## YCu (CsCl type): the share of Y replaced by Sc required for a given bulk modulus

The question was at which share of Y replaced by Sc the bulk modulus of YCu (CsCl type) reaches 76.8 GPa, within 0.9 GPa. It was answered by calculations with PBE in the unnamed code. No runs can be made at settings other than 0, 25, 50, 75 and 100 %.

The search was started at 75 %, where 82.6 GPa was obtained.

Too high a value was obtained, and one run does not show which way to go. A second run at 50 % gave 77.4 GPa.

This agrees with the target of 76.8 GPa within the tolerance. In total, two runs were made.